Dependence of the uniaxial stress of MgZn3O4 (P3m1) on strain along [1-100] under uniaxial stress

The strain along [1-100] under uniaxial stress at which the uniaxial stress of MgZn3O4 (P3m1) reaches 0.9 GPa, within 0.2 GPa, is sought by calculations with rigid-ion Morse in LAMMPS. The available settings are limited to -1.6, -0.8, +0.8 and +1.6 %.

The first run, at −0.8 %, gives −0.8 GPa. The value obtained so far is too low. Since more stretching needs more tensile stress, +0.8 % was run next, and 0.8 GPa was obtained. This lies within the tolerance of the target, and the search is stopped here.